The target is a volume per atom of 15.29 Å³ (within 0.04 Å³) for GaBP2 (P3m1). Calculations with LDA in SIESTA locate the required biaxial strain in the (11-20) plane. The accessible settings are limited to -1.6, -0.8, 0, +0.8 and +1.6 %.

We start at 0 % and obtain 15.47 Å³. Because stretching a crystal usually gives it more volume, a result that is too high points to -1.6 % as the next setting. This run gives 15.11 Å³. Linear estimation from the last two points suggests about -0.80 %, so -0.8 % is run next, yielding 15.29 Å³. Agreement with the target of 15.29 Å³ is within the tolerance, which concludes the search after three runs.